To find a mean nearest-neighbour distance of 1.7354 Å within 0.0300 Å among 10 crystals of three elements, the candidates are calculated one by one with PBEsol in the unnamed code.

Each candidate's mean atomic mass is known in advance and appears in the following table.

| candidate | mean atomic mass (u) |
|---|---|
| HfTiO4 (I4_1/a) | 48.39 |
| ReMoO6 (P4/mmm) | 47.27 |
| DyNi2Si2 (I4/mmm) | 67.21 |
| Na6MnCl8 (Fm-3m) | 31.77 |
| MnAl3Ni4 (Im-3m) | 46.33 |
| Cu3Ag3Sn2 (Pm) | 93.96 |
| Ta8Ni3Pt (I4_122) | 151.56 |
| V2NiO6 (P-1) | 28.51 |
| AlRu2Mo (P4/mmm) | 81.27 |
| Mn2TeSe (C222) | 79.11 |

Among crystals of three elements, a higher mean atomic mass mostly goes with a larger mean nearest-neighbour distance, according to earlier results. The search makes use of this. The search starts with MnAl3Ni4, whose mean nearest-neighbour distance comes out as 2.4755 Å. Too high a value calls for a lower mean atomic mass, so V2NiO6 (28.51 u) follows. It gives 1.7266 Å. This is the crystal that was looked for, and the search ends.